## Which of the crystals that contain silicon has the mean nearest-neighbour distance we want

Here there are 11 crystals that contain silicon, and the goal is the one whose mean nearest-neighbour distance comes to 2.46 Å, within 0.04 Å. Each candidate is calculated separately with CHGNet 0.3.0, using the chgnet package. Here is the mean atomic mass for each candidate, known before we start:

| candidate | mean atomic mass (u) |
|---|---|
| SiGeN2O (Cm) | 29 |
| Ti5Si3C (P6_3/mcm) | 37 |
| SiGe (P-3m1) | 50 |
| NiSi (P4/mmm) | 43 |
| Zr2SiGeO8 (P2/m) | 34 |
| SiSn (zinc blende) | 73 |
| SrAl2Si2 (P-3m1) | 40 |
| SiO2 (I-4) | 20 |
| SiGe3 (P3m1) | 61 |
| SiGeC14 (Imm2) | 17 |
| Si6Sn (R3m) | 41 |

We lean on earlier results for crystals that contain silicon here, which show that those with a higher mean atomic mass mostly also have a larger mean nearest-neighbour distance.

The first candidate is SiSn, with a mean nearest-neighbour distance of 2.62 Å.

We're above the target, so we pick SiGe3, whose mean atomic mass of 61 u is lower. That gives 2.45 Å.

So the search stops here, since this crystal is the one we were after, found after two runs.